Which strain along [100] under uniaxial stress brings the mean nearest-neighbour distance of NbRuO4 (Cmmm) to 2.020 Å, within 0.001 Å? Calculations with PBE in the unnamed plane-wave code can answer this. Please keep in mind that only -0.8, 0, +0.8 and +1.6 % can be computed. Intermediate settings are not accessible.

At -0.8 %, the calculation gives 2.010 Å.

Because stretching a crystal usually moves its atoms apart, and the current value is too low, the appropriate next step is +0.8 %. The run there gives 2.020 Å. That is close enough to the target of 2.020 Å, and the search concludes after two runs.